**Selecting a crystal by its maximum zone-centre phonon frequency without LO shift from among crystals of space group P2/m**

Among 12 crystals of space group P2/m, one is sought with a maximum zone-centre phonon frequency without LO shift of 412.0 cm⁻¹, within 10.0 cm⁻¹. Since each maximum zone-centre phonon frequency without LO shift must be calculated with PBEsol in the unnamed plane-wave code, the candidates are taken one by one. The candidates and their known mean atomic mass are as follows.

```
candidate     mean atomic mass (u)
ScNbMo2                       82.4
Ti2SiGe                       49.1
Zr5HfN6                       59.9
ZrNbTe2Se2                    99.5
NaScZn4P4                     45.3
Al4Co3Ni2Ru3                  58.8
Pt8Si3Ge                     143.1
TaNbW2                       160.4
ZrHf3S8                       73.6
Si3Ge                         39.2
Al5Co                         32.3
HfVMo2                       105.3
```

In earlier results for crystals of space group P2/m, the mean atomic mass and the maximum zone-centre phonon frequency without LO shift mostly move in opposite directions: a higher mean atomic mass goes with a lower maximum zone-centre phonon frequency without LO shift. This is used to select the next candidate.

1. The first candidate is TaNbW2, and its maximum zone-centre phonon frequency without LO shift comes out as 248.1 cm⁻¹.
2. Too low. We move to a lower mean atomic mass and take ZrHf3S8, whose mean atomic mass is 73.6 u. The result is 412.0 cm⁻¹.

This crystal is therefore the one that was sought, and the search ends here.